Among 12 sulfur-doped crystals that contain oxygen, we want one with a gap between filled and empty levels of 5.41 eV, accepting a deviation of up to 0.10 eV. The candidates are run one by one with HISS in the unnamed plane-wave code.

The table below lists the change in volume per atom of each candidate, taken from earlier calculations.

```
candidate  crystal structure                     defect  change in volume (%)
BaWO4                 I4_1/a  S-doped, cell of 24 atoms                   5.0
PbO2                    Pa-3  S-doped, cell of 48 atoms                   2.1
Sr3V2O8                 R-3m  S-doped, cell of 52 atoms                   2.9
SrTiO3                I4/mcm  S-doped, cell of 40 atoms                   3.4
GaAgO2                Pna2_1  S-doped, cell of 32 atoms                   2.9
CuScO2              P6_3/mmc  S-doped, cell of 32 atoms                   2.0
ZnGeO3                  Pnma  S-doped, cell of 40 atoms                   3.7
Mg2BiAsO6               Cmcm  S-doped, cell of 40 atoms                   3.6
ZnAl2O4               spinel  S-doped, cell of 28 atoms                   4.7
GdTaO4                  C2/c  S-doped, cell of 24 atoms                   6.1
MgWO4                   P2/c  S-doped, cell of 24 atoms                   9.6
Ta2VO6              P4_2/mnm  S-doped, cell of 36 atoms                   2.8
```

For sulfur-doped crystals that contain oxygen, previous results suggest that the change in volume per atom and the gap between filled and empty levels tend to rise together: a larger change in volume per atom mostly means a larger gap between filled and empty levels. The search makes use of this.

Our first calculation was for S-doped Ta2VO6. Its gap between filled and empty levels is 2.19 eV. The target lies higher, so we went to a crystal with a larger change in volume per atom: S-doped GdTaO4, at 6.1 %, which gives 5.46 eV. This is within the tolerance, so this crystal is the one sought.